# Finding the right strain along [010] under uniaxial stress for a chosen mean nearest-neighbour distance in Zr2CN (C2/m)

The goal is a mean nearest-neighbour distance of 2.264 Å for Zr2CN (C2/m), give or take 0.001 Å. The question is what strain along [010] under uniaxial stress gets there. We use LDA calculations in VASP to find out. Runs were possible at a fixed set of settings only. These were -2.4, -1.6, -0.8 and 0 %.

The search begins at 0 %, with a result of 2.269 Å. The current value is too high. Here the physics helps, since stretching a crystal usually moves its atoms apart. The next setting is therefore -1.6 %. It gives 2.259 Å. A straight line through the last two runs hits the target at about -0.80 %. The nearest available setting is -0.8 %. It gives 2.264 Å. That meets the target of 2.264 Å. The answer is -0.8 %, with 2.264 Å, found after three runs.